# Finding the strain along [001] under uniaxial stress at which Al2AsP (P-4m2) reaches a target mean nearest-neighbour distance

We look for the strain along [001] under uniaxial stress at which Al2AsP (P-4m2) has a mean nearest-neighbour distance of 2.423 Å. A difference of 0.001 Å is allowed. The runs use PBE in SIESTA. The available settings are -3, -1.5, 0, +1.5 and +3 %. Runs at any other setting are not possible.

The first run, at +1.5 %, gives 2.431 Å.

The last run gives a value that is too high. The next setting follows from the fact that stretching a crystal usually moves its atoms apart. It is −1.5 %, and it gives 2.423 Å.

The result lies within the tolerance of the target value. We stop.